The task is to find the strain along [001] under uniaxial stress at which Mn2ZnO4 (I4_1/amd) has a uniaxial stress of 2.569 GPa, to within 0.300 GPa. The answer is sought through PBEsol calculations in VASP 6.6.1. The settings open to calculation are restricted to -2.4, -1.2, +1.2 and +2.4 %.

Starting at -2.4 %, one obtains -2.639 GPa. The value so far is too low. Since more stretching needs more tensile stress, the next setting is -1.2 %, which gives -1.332 GPa. Linear estimation from the last two runs suggests +2.4 %. Taking the nearest available setting, +2.4 %, one obtains 2.631 GPa. That result lies within the tolerance, and the search is complete.

The runs described above are listed below in the order in which they were carried out.

| strain (%) | uniaxial stress (GPa) |
|---|---|
| -2.4 | -2.639 |
| -1.2 | -1.332 |
| 2.4 | 2.631 |